ZrHf2S6 (single layer): mean nearest-neighbour distance against share of S replaced by Se

This search varies the share of S replaced by Se for ZrHf2S6 (single layer). The target is a mean nearest-neighbour distance of 2.527 Å, give or take 0.004 Å. The calculations use PBEsol in VASP. The settings available for runs are 0, 16.7, 58.3, 91.7 and 100 %, and no others.

The first run, at 100 %, gives 2.655 Å. The first run sat at the edge of the available settings. Its value came out too high. All remaining candidates lie on one side, and 58.3 % is next. It yields 2.572 Å. A straight line through the two latest points suggests 35.7 %. Running at 16.7 %, as close as the settings allow, gives 2.539 Å. By a linear estimate, the target lies at about 1.6 %. The next run is at 0 %, the nearest available setting. It yields 2.528 Å. This falls within the tolerance of the target value, 2.527 Å. The search ends after four runs.